Aim: find the thickness of a film with (100) faces at which the mean nearest-neighbour distance of Al2PN (P-4m2) reaches 2.0655 Å, within 0.0020 Å. Calculations with PBE in Quantum ESPRESSO answer this. The available settings are 5.3, 8.9, 12.4 and 16 Å. No other setting can be run.

The search starts at 5.3 Å. The result is 2.0339 Å.

Run 1 was at an end of the available range. The value was too low. The search continues on the one remaining side. Setting 8.9 Å gives 2.0440 Å.

Not far enough yet. Going further, to 12.4 Å, gives 2.0553 Å.

The last step went the right way, but not far enough. The next run is at 16 Å. It gives 2.0642 Å.

The target 2.0655 Å is met within the tolerance. The search ends here.